Using VASP with PBEsol, we change the share of Sn replaced by Ge for SnO2 (rutile) until its Debye temperature lies within 9.00 K of 725.23 K. Runs can be done only at 25, 50, 75 and 100 %.

Starting point: 25 %, giving 539.57 K. An extreme setting was tried first. Its result falls short of the target, which leaves settings on one side only. Next: 75 %, with 639.45 K. The target is still not reached after a step in the right direction, so the next run is at 100 %: 728.09 K. That meets the target 725.23 K within the tolerance. Search complete after three runs. Exactly 725.23 K would require about 99.2 %, by interpolation between the runs.